This entry determines the thickness of a film with (100) faces at which NaNO2 (Imm2) attains an electron affinity of 3.14 eV, within a tolerance of 0.01 eV. The calculations use PBEsol and were run in Quantum ESPRESSO. Only the settings 3.5, 5.3, 7.1 and 8.9 Å are accessible to calculation.

Starting at 5.3 Å, one obtains 3.03 eV. The result lies below the target. To establish which way to move, a second run is made at 3.5 Å, yielding 2.91 eV. The preceding step led away from the target. At 7.1 Å, on the other side, the value obtained is 3.13 eV. This value lies within the tolerance, so no further runs are needed.